A target shear modulus among crystals that contain antimony

The aim of this search is to find which of 13 crystals that contain antimony has a shear modulus of 26 GPa, within 1 GPa. The shear modulus is calculated with PET-OMAD-S+D3(BJ) in UPET 0.3.1 for one candidate at a time.

The following table collects the volume per atom of every candidate, taken from earlier calculations.

```
candidate            volume per atom (Å³)
Al2In4B2Sb3As5 (P1)                23.938
Al2GaSbAs2 (I-4m2)                 24.068
BiSb3Se6 (R3m)                     25.252
Bi2Sb2Te2Se3S (Cm)                 26.809
Ga3SbAsP (Imm2)                    22.829
GaIn2Sb3 (Imm2)                    31.293
AlGa3In2Sb2As4 (C2)                25.577
Al2SbAs (F-43m)                    25.127
Sb2Te2S (R3m)                      26.970
GaInSb2 (Ima2)                     30.372
Ga5SbAs2P2 (Cm)                    21.892
Ga2InSb3 (P3m1)                    29.427
GaB2Sb2As (Imm2)                   18.660
```

Among crystals that contain antimony, earlier results show that those with a larger volume per atom mostly have a lower shear modulus. This trend guided the choice of candidates.

The first candidate is Ga2InSb3, and its shear modulus comes out as 23 GPa. Since the result lies below the target, the next candidate should have a smaller volume per atom. This is Sb2Te2S, with 26.970 Å³, and its calculation gives 20 GPa. For Sb2Te2S, the value moved away from the target rather than towards it. The volume per atom therefore does not determine the outcome on its own, and the search goes on. Since the result lies below the target, the next candidate should have a smaller volume per atom. This is Al2SbAs, with 25.127 Å³, and its calculation gives 31 GPa. A linear estimate from the two most recent results places the target near a volume per atom of 25.965 Å³. Among the crystals left, AlGa3In2Sb2As4, with 25.577 Å³, is closest and yields 26 GPa. The search is complete with AlGa3In2Sb2As4, which reaches 26 GPa and so meets the target of 26 GPa after four runs.